## BaCo2CN (Fmmm): adjusting biaxial strain in the (001) plane to reach a set volume per atom

At what biaxial strain in the (001) plane does BaCo2CN (Fmmm) have a volume per atom of 16.36 Å³, within 0.06 Å³? PBEsol runs in Quantum ESPRESSO 7.5 are used to find out. Runs are possible only at -3, -1.5, 0, +1.5 and +3 %.

Starting at +3 % yields 17.13 Å³.

Because stretching a crystal usually gives it more volume, a value that is too high calls for a move toward 0 %. There the result is 16.49 Å³.

The change helped but did not suffice. At −3 %, further along, the value is 15.86 Å³.

The target lies between the results at −3 % and 0 %. So −1.5 %, between them, comes next. It gives 16.17 Å³.

No setting hits the target. −1.5 % and 0 % are neighbours, and 16.36 Å³ lies between their results, but neither result is within the tolerance. Closest is 0 %, with 16.49 Å³. A straight line between the two reaches 16.36 Å³ at about −0.6 %.